For La2MgSiO6 (R-3), we seek the biaxial strain in the (0001) plane at which the volume per atom comes to 10.848 Å³ within 0.030 Å³, using r2SCAN calculations in VASP. Calculations are available only at -3.6, -2.4, -1.2 and 0 %, so the answer must be chosen from these settings.

The search begins at -2.4 % with a value of 10.658 Å³.

The value so far is too low. Since stretching a crystal usually gives it more volume, the next run uses -1.2 %, which gives 10.845 Å³. This meets the target of 10.848 Å³ within the tolerance, and no further runs are needed.